Among 12 crystals that contain indium, which one has an effective electron mass of 0.05 mₑ, to within 0.01 mₑ? Candidates are calculated one after the other with PBE in GPAW 26.7.0. All calculations were performed on structures that had been relaxed beforehand with PBEsol. Earlier calculations provide the band gap for every candidate, as summarised in the following table.

| candidate | structure | band gap (eV) |
|---|---|---|
| InBN2 | P3m1 | 0.81 |
| Al3InCd2Se8 | C2 | 1.75 |
| ScAlIn2O6 | R3 | 2.77 |
| ScInN2 | R3m | 1.32 |
| Ga2In2SeS3 | Pm | 1.16 |
| ScGa2InO6 | R3 | 2.86 |
| Al7InN8 | P3m1 | 1.46 |
| AlGaInAs3 | Cm | 0.62 |
| AlGaInN3 | Cc | 1.36 |
| Na5InSe2S2 | P2_1 | 1.80 |
| AlGa2InP4 | Amm2 | 1.18 |
| Sc2AlInN4 | P2/m | 1.44 |

Earlier results for crystals that contain indium show that those with a larger band gap mostly have a larger effective electron mass. This relation is used to guide the choice of candidates. For InBN2, the first crystal considered, the calculation gives 0.18 mₑ. The target has been exceeded, which calls for a smaller band gap. The next candidate is AlGaInAs3, with 0.62 eV, and the result is 0.05 mₑ. The value agrees with the target of 0.05 mₑ within the tolerance, so this crystal is the one being looked for.